## Setting the mean nearest-neighbour distance of Mo4Te5Se3 (Pm) by biaxial strain in the (001) plane

This search determines the biaxial strain in the (001) plane that brings the mean nearest-neighbour distance of Mo4Te5Se3 (Pm) to 2.6146 Å (tolerance 0.0008 Å). Each run is a PBE+D3(BJ) calculation in VASP. Runs are available only at -2, -1, 0, +1 and +2 %.

At 0 %, the starting point, the result is 2.6210 Å. The current value is too high, and stretching a crystal usually moves its atoms apart. This points to −1 % as the next setting. It gives 2.6167 Å.

The change was in the right direction but too small. Going further, to −2 %, gives 2.6128 Å. No setting meets the target. The neighbours −2 % and −1 % bracket 2.6146 Å without either falling within the tolerance. −2 % comes closest, at 2.6128 Å, and linear interpolation places the target near −1.5 %.